The question here is what biaxial strain in the (0001) plane brings the minimum direct gap of Hf2CN4 (P-3m1) to 2.742 eV, to within 0.010 eV. Calculations with SCAN+rVV10 in VASP 6.6.1 answer it. Calculations were possible at 0, +1, +2 and +3 %, and at no other settings.

Run 1 at 0 % comes out at 3.041 eV. First run: an extreme setting, and the value is too high. There is nothing further out in that direction, so the search moves the other way. +1 % gives 2.926 eV. A linear estimate gives about +2.6 %. The closest available setting is +3 %, with 2.746 eV. That meets the target of 2.742 eV within the tolerance. The search is finished.